We want to find the share of Ni replaced by Pt at which AlNi (CsCl type) has a lattice parameter a of 2.859 Å, allowing a tolerance of 0.010 Å. The calculations use PET-OMAD-S in UPET 0.3.1. The calculations are restricted to the following settings: 0, 25, 75 and 100 %.

The initial setting is 75 %, and it gives 3.021 Å.

That result is too high. To see which direction lowers it, a second run is made at 100 %, giving 3.059 Å.

Moving the other way, to 25 %, gives 2.926 Å.

Going further in the same direction, to 0 %, gives 2.863 Å.

Since this matches the target of 2.859 Å within the tolerance, no further runs are needed.